Target: a volume per atom of 14.327 Å³ for AgC2N3 (Cmcm), within 0.004 Å³. I vary the strain along [001] under uniaxial stress and calculate with r2SCAN, using the unnamed code. The available settings are -1, 0, +1 and +2 %, and nothing in between.

First run, at -1 %: 14.315 Å³. Current result: too low. Because stretching a crystal usually gives it more volume, the next setting is 0 %. It gives 14.333 Å³. There is no setting to report. The target sits between the results for the adjacent settings -1 % and 0 %, and neither is close enough. Of the two, 0 % is closer (14.333 Å³). On a straight line between them, 14.327 Å³ corresponds to about -0.3 %.